### Finding the strain along [0001] under uniaxial stress at which TiSiC2 (P3m1) reaches a given volume per atom

In this exercise we look for the strain along [0001] under uniaxial stress at which TiSiC2 (P3m1) has a volume per atom of 11.51 Å³, within 0.01 Å³. The calculations are done with PET-OMAD-S in UPET 0.3.1. Runs are available only at -2, -1, 0, +1 and +2 %, and no intermediate settings may be used.

A first calculation at +2 % yields 11.70 Å³. At this stage the value is too high. It is known that stretching a crystal usually gives it more volume, and so the setting 0 % should bring the value closer to the target. The run gives 11.60 Å³.

The straight line through the two latest runs meets the target at about -1.8 %. Taking the nearest available setting, -2 %, we find 11.51 Å³. At -2 % we obtain 11.51 Å³, within the tolerance of the target, and the search is complete after three runs.